Using PBE in FLEUR, I searched for the biaxial strain in the (0001) plane at which the Fermi velocity of Al2Cu (P-3m1) equals 10.76 ×10⁵ m/s, within a tolerance of 0.03 ×10⁵ m/s. The calculations used crystal structures that had previously been relaxed with PBEsol. As it stands, we can compute results at -2, -1, 0 and +1 % and at no other settings.

At 0 %, the first calculation gave 10.52 ×10⁵ m/s.

This value is too low. As one run does not show which way to go, I tried −2 % next, which gave 10.89 ×10⁵ m/s.

Drawing a straight line through the last two results, one arrives at about −1.3 %. The closest setting available is −1 %, and it gave 10.75 ×10⁵ m/s.

With this result the target is met within the tolerance, after three runs.

For completeness, the table below gives every run, in the order in which it was carried out.

```
strain (%)  mean Fermi velocity (×10⁵ m/s)
0                                    10.52
−2                                   10.89
−1                                   10.75
```